Question: at which biaxial strain in the (100) plane does the band gap of Cd8Te6SeS (Pmm2) reach 0.373 eV, within 0.009 eV? Calculations with PBE in GPAW answer it. Runs are possible only at -1, -0.5, 0, +0.5 and +1 %.

We start at +0.5 % and get 0.415 eV. That is too high. One run does not show which way to go, so a second run follows at −0.5 %. It gives 0.499 eV. The linear estimate from the last two runs is about +1.00 %. We run at +1 %, the closest available setting, and get 0.371 eV. That is within the tolerance. The search ends after three runs.